A target Young's modulus among crystals of space group P-3m1 that contain nitrogen

Among 10 crystals of space group P-3m1 that contain nitrogen, we look for a Young's modulus of 378 GPa with a tolerance of 7 GPa. The Young's modulus of each candidate is calculated with PET-OMat-S in UPET, one at a time.

The table below lists the volume per atom for each candidate. These values come from earlier calculations.

```json
[
  {"candidate": "AlWN2", "volume per atom (Å³)": 9.4},
  {"candidate": "Hf2NbCN2", "volume per atom (Å³)": 11.7},
  {"candidate": "ZrTi2WN4", "volume per atom (Å³)": 10.6},
  {"candidate": "Mg2CrMoN4", "volume per atom (Å³)": 9.3},
  {"candidate": "ZrHf3Al4N8", "volume per atom (Å³)": 10.5},
  {"candidate": "CrMo5N6", "volume per atom (Å³)": 9.8},
  {"candidate": "Mn4Sn2CN", "volume per atom (Å³)": 12.6},
  {"candidate": "HfTi3AlN3", "volume per atom (Å³)": 12.0},
  {"candidate": "HfCrN2", "volume per atom (Å³)": 10.7},
  {"candidate": "VWN2", "volume per atom (Å³)": 9.5}
]
```

To decide which candidate to try, we use what is known about crystals of space group P-3m1 that contain nitrogen. Earlier results show that those with a larger volume per atom mostly have a lower Young's modulus. The first candidate is ZrHf3Al4N8. Its Young's modulus comes out as 390 GPa. Too high. Following the rule of thumb, we pick ZrTi2WN4, with a larger volume per atom of 10.6 Å³. The result is 380 GPa. This crystal meets the target of 378 GPa within the tolerance. The search ends here, after two runs.